# Finding the strain along [010] under uniaxial stress at which HfTi3O8 (Pmmm) reaches a given volume per atom

At which strain along [010] under uniaxial stress does the volume per atom of HfTi3O8 (Pmmm) reach 10.817 Å³, within 0.009 Å³? Calculations with PET-OMAD-S+D3(BJ) in UPET answer this. The possible settings are -0.8, 0, +0.8 and +1.6 %, and no others.

At 0 %, the starting value is 10.697 Å³. +1.6 % is run next, because the value is too low and stretching a crystal usually gives it more volume. It gives 10.818 Å³. This lies close enough to the target of 10.817 Å³, and the search is complete after two runs. Interpolation between the runs gives about +1.587 % for exactly 10.817 Å³.